We looked for the pressure at which the mean nearest-neighbour distance of MgSc2GeO6 (P2_1/c) comes to 1.919 Å, allowing a tolerance of 0.002 Å. Each run used MACE-MPA-0 in MACE. Calculations are available only at the following settings: 0, 5, 10 and 15 GPa.

Starting from 0 GPa, the first result is 1.959 Å. The value so far is too high. Since pressure usually brings the atoms closer together, the next setting to try is 10 GPa, which gives 1.932 Å. From the last two runs, a linear estimate places the target at about 14.8 GPa. At 15 GPa, the closest available setting, the result is 1.920 Å. This is within the tolerance of the target, so the search stops here after three runs.